**Identifying a candidate with the required bulk modulus among crystals that contain gallium**

Which of 11 crystals that contain gallium has a bulk modulus of 74.2 GPa, within 6.0 GPa? To answer this, candidates are calculated one after another using MACE-MPA-0 in MACE 0.3.16. Earlier calculations give the following values of mean nearest-neighbour distance for the candidates.

\begin{tabular}{lrr}
\hline
candidate & structure & mean nearest-neighbour distance (Å) \\
\hline
AlGa3SbAs3 & P3m1 & 2.51 \\
Ga3InSb4 & Cm & 2.70 \\
Ga2Ni3Sb2 & C2/m & 2.43 \\
La2GaCu & P4/mmm & 3.19 \\
Ga2O3 & Pbcn & 1.96 \\
AlGaW4C2 & P-6m2 & 2.27 \\
Ga2PN & Pmn2\_1 & 2.09 \\
Ga2Si2O7 & C2/c & 1.67 \\
GaAs & NiAs type & 2.69 \\
Sc3Zn2GaO8 & R-3m & 2.05 \\
Ga4SiGeSe2 & I-4 & 2.44 \\
\hline
\end{tabular}

Previous results show a tendency, within crystals that contain gallium, for a larger mean nearest-neighbour distance to go with a lower bulk modulus. This informs the order in which candidates are examined.

Ga4SiGeSe2 is taken first, and its bulk modulus is 49.6 GPa. With the value below the target, a candidate with a smaller mean nearest-neighbour distance is needed, and AlGaW4C2 (2.27 Å) gives 216.7 GPa. A straight line through the two most recent results gives an estimated mean nearest-neighbour distance of 2.41 Å for the target. Ga2Ni3Sb2, whose mean nearest-neighbour distance of 2.43 Å is the nearest available, gives 72.6 GPa. The search stops at Ga2Ni3Sb2, whose value of 72.6 GPa meets the target of 74.2 GPa. In all, three runs were needed.